Which of 11 crystals that contain lithium has a band gap of 1.262 eV, within 0.090 eV? This is answered by calculating the band gap of one candidate at a time, with r2SCAN+D4 in VASP. The geometries were not relaxed with the method used for the values here, but with PBE. Each candidate's mean atomic mass was available from the start and is listed below.

```
candidate      structure  mean atomic mass (u)
Li4GaTl3Se8          R3m                  83.9
Li2Au3F6            C2/m                  65.3
Li4AgBr5          I4/mmm                  53.5
KLi2AuO2            Imm2                  47.0
Li4GaIn3Se8          R3m                  67.1
Li2Au3H6            C2/m                  55.5
LiAg2        cubic Laves                  74.2
Na2Li2Se3O          P3m1                  39.1
Li2Au3Cl6           C2/m                  74.3
Na2Li2Se3S          P3m1                  41.1
Li2SO4            P2_1/c                  15.7
```

Within crystals that contain lithium, previous results show an opposite trend between the two properties: as the mean atomic mass increases, the band gap mostly decreases. The next candidate is chosen with this in mind.

1. The search starts with Li2Au3F6, whose band gap turns out to be 0.000 eV.
2. Too low, so the next choice is Li4AgBr5, whose mean atomic mass is lower (53.5 u). The result is 2.191 eV.
3. Drawing a straight line through the last two points gives a mean atomic mass of roughly 58.5 u for the target, and the nearest remaining candidate, Li2Au3H6 (55.5 u), yields 0.000 eV.

This search did not find a matching crystal in three runs. Its results, read together with the search rule, place the wanted mean atomic mass between 53.5 u and 55.5 u. No untried candidate has a mean atomic mass within those bounds. The closest value obtained was 2.191 eV, for Li4AgBr5.